# Finding the strain along [0001] under uniaxial stress that gives Al3InC3 (P-6m2) a target volume per atom

For Al3InC3 (P-6m2), find the strain along [0001] under uniaxial stress that gives a volume per atom of 13.265 Å³, to within 0.009 Å³. You compute each setting with LDA in GPAW. You can run the calculation only at -1, -0.5, 0, +0.5 and +1 %.

The first run, at 0 %, gives 13.198 Å³. So far the result is too low. We know that stretching a crystal usually gives it more volume. This tells us which side to search, and the next run uses +1 %, which gives 13.287 Å³.

Since the results at 0 % and +1 % bracket the target, you try +0.5 %, which lies between them, and get 13.240 Å³. No setting reaches the target of 13.265 Å³. The neighbouring settings +0.5 % and +1 % give results on either side of it, but neither lies within the tolerance. The closer one is +1 %, with 13.287 Å³. A straight line between the two results crosses the target at about +0.77 %.

All runs from the steps above appear in the next table, in the order in which they were made.

```
strain (%),volume per atom (Å³)
0,13.198
1,13.287
0.5,13.240
```